# Adjusting the biaxial strain in the (0001) plane to reach a set band gap in MoSeS (P-6m2)

We sought the biaxial strain in the (0001) plane at which the band gap of MoSeS (P-6m2) reaches 0.66 eV to within 0.01 eV, using LDA calculations in CP2K 2026.2. Prior to these calculations, all structures were relaxed with PBE+D3(BJ). Runs are available at -2.25, -1.5, -0.75 and 0 % and at no other settings.

An initial calculation at -1.5 % returned 0.75 eV. With the value too high and only one run available, the direction was uncertain, so a second calculation was carried out at -0.75 %. It gave 0.73 eV. The change was in the correct direction but insufficient, and we therefore proceeded to 0 %, which yielded 0.65 eV. With this value inside the tolerance, the search was concluded. By interpolation, the precise value of 0.66 eV corresponds to about -0.094 %.